The task is to find, among 11 crystals that contain titanium, a crystal whose formation energy is -3.035 eV/atom to within 0.100 eV/atom. I run PBE calculations in ABINIT for one candidate after another. The following table lists the mean nearest-neighbour distance for every candidate, as known from earlier calculations.

| candidate | mean nearest-neighbour distance (Å) |
|---|---|
| Ti4ZnPbC2 (P-6m2) | 2.34 |
| HfTiPb2O6 (Pmm2) | 2.05 |
| TiO2 (C2/m) | 1.86 |
| BaTi2PbO6 (P4/mmm) | 2.15 |
| Ti5SiN8 (R-3m) | 1.95 |
| Ti2Si2SN4O (Cm) | 1.80 |
| Ba2HfTiO6 (P4mm) | 2.15 |
| TiW3 (Ama2) | 2.61 |
| TiWPC (P-6m2) | 2.25 |
| BaSrTiSnO6 (F-43m) | 2.17 |
| TiO2 (P3_221) | 1.82 |

Earlier results for crystals that contain titanium show that those with a larger mean nearest-neighbour distance mostly have a higher formation energy. I use this to guide my choice.

1. I begin the search with BaSrTiSnO6 and obtain a formation energy of -2.620 eV/atom.
2. To bring the value down, I go to a crystal with a smaller mean nearest-neighbour distance: HfTiPb2O6 (2.05 Å). It gives -2.395 eV/atom.
3. Contrary to the rule of thumb, HfTiPb2O6 takes the value further from the target. Evidently the mean nearest-neighbour distance does not decide everything, and I continue. Since the value is too high, I choose a crystal with a smaller mean nearest-neighbour distance, namely TiO2 (C2/m) at 1.86 Å. Its result is -3.057 eV/atom.

This is the crystal I was looking for, so the search ends here.